The following question is considered: at which share of S replaced by Se is a mean nearest-neighbour distance of 2.28 Å obtained for Cu2HgSiS4 (I-42m), within 0.01 Å? It is answered by calculations with PET-MAD-S 1.6 in UPET 0.3.1. The settings open to calculation are restricted to 0, 25, 50, 75 and 100 %.

The search is begun at 100 %, where 2.38 Å is obtained.

A value that is too high was obtained in the first run, which used the end point of the range of settings. The remaining settings all lie on one side of it, and 50 % is taken next. It gives 2.28 Å.

Since this falls within the tolerance, the search is complete, two runs having been made.